## Choice of strain along [0001] under uniaxial stress for a required uniaxial stress in CoPd (WC type)

For CoPd (WC type), which strain along [0001] under uniaxial stress gives a uniaxial stress of -1.5 GPa within 0.3 GPa? Calculations with EAM in LAMMPS 22 Jul 2025 answer this. Results can be obtained only for -1.5, -0.75, +0.75 and +1.5 %.

First run, at +1.5 %: 2.6 GPa.

The last result was too high. The next step follows because more stretching needs more tensile stress. It is -0.75 %, which gives -1.3 GPa. This falls within the tolerance, and the search is done.